The strain along [100] under uniaxial stress is sought at which BaSrSb4O12 (P2/m) has a minimum direct gap of 2.85 eV, to within 0.01 eV. The minimum direct gap is calculated with PBEsol using VASP. Calculations are available only at the following settings: 0, +0.75, +1.5 and +2.25 %.

The search starts at 0 %, with a result of 2.98 eV.

The first run used the extreme setting at one end of the available range, and its value was already too high. Only settings on one side of it could therefore bring the value down, and the next run used +0.75 %, which gave 2.94 eV.

The linear estimate from the last two runs is about +2.44 %. The run is made at +2.25 %, the nearest available setting, and gives 2.85 eV.

The result agrees with the target of 2.85 eV within the tolerance, so no further runs were made.